## Searching crystals of space group R3 that contain oxygen for a wanted lattice parameter a

Which of 10 crystals of space group R3 that contain oxygen has a lattice parameter a of 4.8985 Å, within 0.0300 Å? We calculate the lattice parameter a for one candidate at a time, with PBEsol in the unnamed code.

Here are the candidates with their known mean atomic mass:

| candidate | mean atomic mass (u) |
|---|---|
| NaTi2BiO6 | 42.37 |
| Li2BiSbO6 | 44.06 |
| NaHf2BiO6 | 68.49 |
| NaZr2BiO6 | 51.04 |
| Mn2FeCuO6 | 32.53 |
| ScAlGaInO6 | 35.25 |
| TiIn3O6 | 48.83 |
| GaInO3 | 46.51 |
| Cd2GeSnO6 | 51.22 |
| MgHfAl2O6 | 35.28 |

Among crystals of space group R3 that contain oxygen, a higher mean atomic mass mostly goes with a larger lattice parameter a, according to earlier results. This helps us choose.

Candidate one is ScAlGaInO6, and its lattice parameter a is 5.1221 Å. Too high. We pick a crystal with a lower mean atomic mass, Mn2FeCuO6 (32.53 u), and get 4.8807 Å. That is close enough to the target of 4.8985 Å, so this crystal is the answer.